For AgAuPt2 (P2/m), we seek the biaxial strain in the (001) plane that yields a strain normal to the plane of -1.6 % to within 0.2 %, by means of PET-OMat-S calculations in UPET 0.3.1. The settings considered here are limited to -1.5, -0.75, +0.75 and +1.5 %.

The search begins at -0.75 %, where the value is 0.7 %. The present value is too high. Because a crystal that is stretched in a plane usually gets thinner across it, the appropriate next setting is +0.75 %, and this yields -0.7 %. From a linear estimate through the last two points, the target should lie at roughly +1.71 %. At +1.5 %, the closest available setting, we obtain -1.5 %. As this matches -1.6 % within the tolerance, the procedure is complete after three runs.

The runs described above are listed below in the order in which they were carried out.

| strain (%) | normal strain (%) |
|---|---|
| -0.75 | 0.7 |
| 0.75 | -0.7 |
| 1.5 | -1.5 |